**Selecting from crystals that contain tantalum by formation energy**

We look for a crystal among 16 crystals that contain tantalum whose formation energy is -2.150 eV/atom, to within 0.090 eV/atom. Each candidate is calculated in turn with r2SCAN, using VASP 6.6.1.

Previous calculations have established the mean nearest-neighbour distance of each candidate. These values are collected here.

| candidate | structure | mean nearest-neighbour distance (Å) |
|---|---|---|
| TaNO | C2/m | 1.947 |
| TaAl2 | P6_422 | 2.710 |
| TaFe3 | Fm-3m | 2.561 |
| TaNb2VN4 | P3m1 | 2.179 |
| TaVCN | P4/mmm | 2.139 |
| TaVW2 | Pmmm | 2.733 |
| TaNbAs2 | Pmm2 | 2.623 |
| Hf2TaIrO8 | Cmm2 | 2.015 |
| TaAs | wurtzite | 2.604 |
| TiTaC | P-3m1 | 2.162 |
| TaTl3S4 | I-43m | 2.610 |
| Ta7Cu6 | R-3m | 2.577 |
| HfTaN2 | C2 | 2.181 |
| Hf5Ta | P-62m | 3.064 |
| TaNb6 | I4/mmm | 2.856 |
| TaNbSi2 | R-3m | 2.565 |

Earlier results for crystals that contain tantalum show that those with a larger mean nearest-neighbour distance mostly have a higher formation energy. This guides the choice of the next candidate.

For TaAs, the first crystal calculated, the result is 0.222 eV/atom.

This is too high, so a crystal with a smaller mean nearest-neighbour distance is next: TaNO, whose mean nearest-neighbour distance is 1.947 Å. It gives -2.164 eV/atom.

It matches the target of -2.150 eV/atom within the tolerance, and the search stops after two runs.